For 14 crystals that contain zirconium, the question is which one has an elastic constant C13 of 42.2 GPa, give or take 5.0 GPa. The elastic constant C13 of each candidate is calculated in turn with MACE-MPA-0 in MACE.

For each candidate, the mean nearest-neighbour distance is already known from earlier calculations:

```
candidate	structure	mean nearest-neighbour distance (Å)
ScZr3Al12	P4mm	2.834
ZrHf2VN4	P3m1	2.208
ZrSiO	P4/nmm	2.288
LaZrN2	R-3m	2.387
Zr2HfTaN4	P4mm	2.229
ZrTi4N5	I4/m	2.099
ZrHfRuN3	P-3m1	2.207
Zr3HfSi4O4	I4mm	2.264
Ba2ZrHfO6	P4/mmm	2.281
Zr3Hf2O10	I4/mmm	2.213
ZrNi2Sn	P6_3/mmc	2.613
ZrHfSiSnO8	I-4m2	1.859
Sc2Zr2GaIn	P-6m2	2.914
Zr2Ti2MoC5	R3m	2.226
```

The choice of candidates follows a pattern seen in earlier results for crystals that contain zirconium: a larger mean nearest-neighbour distance mostly comes with a lower elastic constant C13.

1. A first calculation for Zr2HfTaN4 yields an elastic constant C13 of 174.8 GPa.
2. With the result too high, Sc2Zr2GaIn follows, having a larger mean nearest-neighbour distance of 2.914 Å. It gives 41.5 GPa.

Here the search is complete. This is the crystal that matches 42.2 GPa.